The task is to locate the biaxial strain in the (100) plane at which TiO2 (Pnma) reaches a minimum direct gap of 3.102 eV, with a tolerance of 0.007 eV. Calculations were done with r2SCAN+D3(BJ) in the unnamed plane-wave code. Structures used here had been relaxed beforehand with r2SCAN. Only the following settings can be checked: -1.2, 0, +1.2 and +2.4 %.

At 0 %, the starting point, the result is 3.079 eV. A second point is needed to find the direction, as the value is too low. At −1.2 % it is 3.116 eV. Result of the search: no setting found. The target, 3.102 eV, falls between the values for the neighbouring settings −1.2 % and 0 %, and neither is close enough. −1.2 % is nearer, at 3.116 eV. Interpolating linearly, the target would be reached at about −0.7 %.